Here I try to find, out of 11 crystals of space group C2/c, one whose minimum direct gap is 6.134 eV within 0.100 eV. Each candidate is calculated separately with HSE06@PBE in GPAW 26.7.0. The calculations start from structures previously relaxed with PBEsol.

The mean atomic mass of each candidate is already known and is listed below.

```
candidate  mean atomic mass (u)
Ba2TeO5                   60.28
SiGeO4                    27.45
Al2Si2O7                  20.19
HfMo2O8                   45.31
Sr2TeO5                   47.85
Ca2TeO5                   35.97
Pb2TeSe5                 117.11
CaZnSi2O6                 25.76
SrC2S2N2                  29.11
HfSiO4                    45.10
CsLuC2O6                  42.79
```

For crystals of space group C2/c, a higher mean atomic mass has mostly gone with a smaller minimum direct gap in earlier results, and this guided my choice.

SrC2S2N2 comes first, and its minimum direct gap is 5.000 eV. That is too low, so I take a crystal with a lower mean atomic mass next: Al2Si2O7, with 20.19 u. It gives 7.113 eV. A linear estimate from the last two results points to a mean atomic mass near 24.32 u. The closest remaining candidate is CaZnSi2O6, at 25.76 u, which gives 6.386 eV. Too high, so next comes SiGeO4 with a higher mean atomic mass of 27.45 u, giving 6.088 eV. This is the crystal I was looking for.